The target is a volume per atom of 22.57 Å³ ± 0.03 Å³ for HfSiO4 (P-6m2). The biaxial strain in the (10-10) plane is varied, and each setting is evaluated with r2SCAN in the unnamed plane-wave code. Calculations are available only at -2, -1, 0, +1 and +2 %.

The search was started at 0 %, where a value of 22.92 Å³ was obtained. As the result is too high and stretching a crystal usually gives it more volume, the search was moved accordingly. With -1 %, 22.75 Å³ was obtained. From a straight line through the last two points, the target is expected at approximately -2.1 %, so the nearest available setting, -2 %, was used next, giving 22.58 Å³. The required value of 22.57 Å³ is reproduced within the tolerance. No further settings were tried.

A complete list of the runs, in the order in which they were performed, is given in the table below.

```
strain (%)	volume per atom (Å³)
0	22.92
-1	22.75
-2	22.58
```